# Search over biaxial strain in the (0001) plane for the phonon-limited electron mobility at 300 K normal to the strained plane of ZnS (wurtzite)

Goal: find the biaxial strain in the (0001) plane at which ZnS (wurtzite) has a phonon-limited electron mobility at 300 K normal to the strained plane of 389.58 cm²/(V s), within 4.00 cm²/(V s). We use PBEsol calculations in Quantum ESPRESSO. Mobilities combine HSE06 bands (VASP) with GGA electron–phonon couplings (Quantum ESPRESSO). Values are available at 0, +1, +2 and +3 %. Other settings have no entries.

First run: at 0 %, 470.49 cm²/(V s). The first run used a setting at one end of the range. Its result was too high. Only settings on one side are left. The next run uses +2 % and gives 414.00 cm²/(V s). A linear estimate places the target at about +2.9 %. So the next run is at +3 %, which gives 388.29 cm²/(V s). That is within the tolerance. In total the search took three runs.